The question here is the pressure at which ZrHfCl8 (P2) attains a band gap of 3.580 eV, within 0.030 eV, and it is answered by calculations with r2SCAN in VASP 6.6.1. The crystal structures had been relaxed with PBE+D3(BJ) before these calculations. Runs could be performed at 0, 2, 4 and 8 GPa and at no other settings.

A first calculation at 8 GPa gives 3.318 eV. With the first run placed at the extreme end of the range and its result too low, the search could only move in one direction. 2 GPa was therefore tried next, giving 3.757 eV. On a straight line through the two latest results, the target falls at about 4.4 GPa, and the run at 4 GPa, the nearest available setting, gives 3.583 eV. That result is within the tolerance, and no further runs were needed.